The task: among 15 crystals of space group Cm, find one whose volume per atom is 32.681 Å³, within 0.800 Å³. We run SevenNet-l3i5+D3(BJ) in SevenNet for one crystal at a time.

We do not need to calculate the mean atomic mass. It is known for all candidates:

| candidate | mean atomic mass (u) |
|---|---|
| InBiTe2S | 122.2 |
| AlGa4As4P | 63.7 |
| WSeS | 98.3 |
| GeSnBi4Te8 | 146.3 |
| GaIn5Sb5As | 110.6 |
| Al2SiGeO7 | 24.2 |
| MgZn3S4 | 43.6 |
| Y2AlGaO6 | 37.1 |
| Zn3CdHg2Te6 | 122.9 |
| GaIn5SbAs5 | 95.0 |
| Ta3VN4O4 | 59.5 |
| Hg3BiSbS2Cl8 | 85.3 |
| AlGa2InSb4 | 96.0 |
| Sn2Se3S | 84.4 |
| Al3Ga5As4P4 | 53.3 |

Earlier results for crystals of space group Cm link the two properties: a higher mean atomic mass mostly comes with a larger volume per atom. This holds for crystals of space group Cm, and we use it to guide the choice.

First up is AlGa4As4P, with a volume per atom of 22.260 Å³.

Too low. The next candidate should have a higher mean atomic mass. We choose GaIn5Sb5As, whose mean atomic mass is 110.6 u, and get 32.836 Å³.

The search is over after two runs: this crystal is the one we were looking for.